### Screening crystals that contain tantalum by formation energy

I look among 9 crystals that contain tantalum for one with a formation energy of -2.601 eV/atom within 0.100 eV/atom, calculating each candidate in turn with PBEsol in Quantum ESPRESSO 7.5. The table gives the mean nearest-neighbour distance of each candidate, taken from earlier calculations.

```
candidate   structure  mean nearest-neighbour distance (Å)
TaAlO4           Pbcn                                1.892
Hf2TaC3          Immm                                2.257
TaInNi2       Heusler                                2.639
TiTaC2       I4_1/amd                                2.173
NaTaSe3           R3c                                2.528
BaSrScTaO6     P4/nmm                                2.158
TaWCO            P3m1                                2.029
Ta5VN6            P-6                                2.062
TaWO5            Amm2                                1.918
```

My choice was guided by earlier results for crystals that contain tantalum. In these, a larger mean nearest-neighbour distance mostly comes with a higher formation energy. TaAlO4 comes first, and its formation energy is -3.007 eV/atom. The result is too low. I move to a larger mean nearest-neighbour distance and try TaWCO (2.029 Å), which gives -0.525 eV/atom. The last two results, joined by a straight line, suggest a mean nearest-neighbour distance of about 1.914 Å. I take TaWO5 (1.918 Å) as the nearest candidate left and get -2.453 eV/atom. I am ending the search without a match. From the results so far and the rule that guided the search, the crystal I want should have a mean nearest-neighbour distance between 1.892 Å and 1.918 Å, but none of the untried candidates falls in that range. The closest result was that of TaWO5, at -2.453 eV/atom.